Searching crystals of the CsCl type for a target heat capacity at 300 K

The question is which of 14 crystals of the CsCl type has a heat capacity at 300 K of 24.61 J/(K·mol of atoms), to within 0.10 J/(K·mol of atoms). We answer it with PET-OMAD-S calculations in UPET, one candidate at a time.

The table below lists the volume per atom of each candidate from earlier calculations.

| candidate | volume per atom (Å³) |
|---|---|
| MgHg | 20.3 |
| OsSi | 12.6 |
| GaNi | 11.9 |
| CaHg | 25.7 |
| HfOs | 16.8 |
| VMo | 14.0 |
| YCu | 20.1 |
| BaHg | 34.3 |
| WMo | 15.5 |
| BaSr | 55.3 |
| LuRu | 17.8 |
| ScCu | 16.5 |
| SrHg | 30.0 |
| YMg | 26.5 |

The choice follows a trend from earlier results for crystals of the CsCl type: those with a larger volume per atom mostly show a higher heat capacity at 300 K.

1. A first calculation for HfOs gives 24.23 J/(K·mol of atoms).
2. This is too low, so we turn to a crystal with a larger volume per atom: YCu, with 20.1 Å³, gives 24.80 J/(K·mol of atoms).
3. The straight line through the last two results meets the target at a volume per atom of about 19.0 Å³, so LuRu, with 17.8 Å³, comes next. It gives 24.60 J/(K·mol of atoms).

This crystal is the one sought, and the search ends.